### Searching among films that contain antimony for a wanted ionisation energy

Calculations with r2SCAN in VASP 6.6.1 are used to identify which of 9 films that contain antimony reaches an ionisation energy of 2.8 eV, within 0.1 eV, by taking the candidates one at a time. The structures used here were not relaxed with the same method but had been relaxed beforehand with PBEsol. Earlier calculations give the band gap of each candidate, and these values are listed in the table below.

\begin{tabular}{lrrr}
\hline
candidate & crystal structure & film & band gap (eV) \\
\hline
InBSbP(11-20) & P3m1 & 7.8 Å & 0.982 \\
AlBSbAs(11-20) & R3m & 3.8 Å & 1.535 \\
AlInB2Sb4(010) & Cm & 8.1 Å & 0.485 \\
IrSbTe(010) & Pca2\_1 & 12.8 Å & 0.550 \\
Ba2AgSb(110) & Heusler & 11.6 Å & 0.308 \\
AlInSbN(11-20) & P3m1 & 3.9 Å & 1.874 \\
B2SbAs(11-20) & R3m & 7.1 Å & 0.540 \\
SrZn2Sb2(11-20) & P-3m1 & 6.7 Å & 0.665 \\
CoSbS(100) & Pmn2\_1 & 3.6 Å & 0.323 \\
\hline
\end{tabular}

For films that contain antimony, earlier results suggest that the band gap and the ionisation energy tend to rise together: a larger band gap mostly comes with a higher ionisation energy. This guides the choice of candidates.

Our first calculation is for SrZn2Sb2(11-20), and it returns an ionisation energy of 3.9 eV. That result is too high, so a crystal with a smaller band gap comes next: CoSbS(100), whose band gap is 0.323 eV. It gives 4.9 eV. Contrary to the rule of thumb, CoSbS(100) takes us further from the target. The band gap evidently does not decide everything, and we carry on. Being above the target, the result points toward a smaller band gap, so we calculate Ba2AgSb(110) (0.308 eV) and find 2.8 eV. This is within the tolerance around the target of 2.8 eV, so the crystal sought has been found.